A density of 5.7 g/cm³, within 0.1 g/cm³, is sought among 10 crystals of space group P4/nmm. The density of each candidate is obtained separately from an rVV10 calculation in VASP. What is known beforehand is the mean atomic mass of each candidate, as given below.

| candidate | mean atomic mass (u) |
|---|---|
| ZnO | 40.7 |
| HfAg | 143.2 |
| GePbO2 | 78.0 |
| CuO | 39.8 |
| FeS | 44.0 |
| SnO | 67.4 |
| Fe2Sb | 77.8 |
| GeO | 44.3 |
| ZrIn | 103.0 |
| TiAg | 77.9 |

For crystals of space group P4/nmm, earlier calculations indicate that where the mean atomic mass is higher, the density is mostly higher as well. This trend steers the search.

Starting with FeS, the calculation gives 4.5 g/cm³. As the result is too low, the search moves to a higher mean atomic mass and takes Fe2Sb (77.8 u), which comes out at 8.3 g/cm³. A linear estimate through the previous two points places the target at a mean atomic mass near 54.7 u. Of the untried candidates, GeO with 44.3 u lies closest and comes out at 4.9 g/cm³. To bring the result up, a crystal with a higher mean atomic mass is needed, and SnO, with a mean atomic mass of 67.4 u, gives 6.0 g/cm³. The search ends here without a match. Taken together, the results so far and the rule that guided the search place the mean atomic mass of the wanted crystal between 44.3 u and 67.4 u, yet none of the untried candidates falls in that range. The closest value found was that of SnO, at 6.0 g/cm³.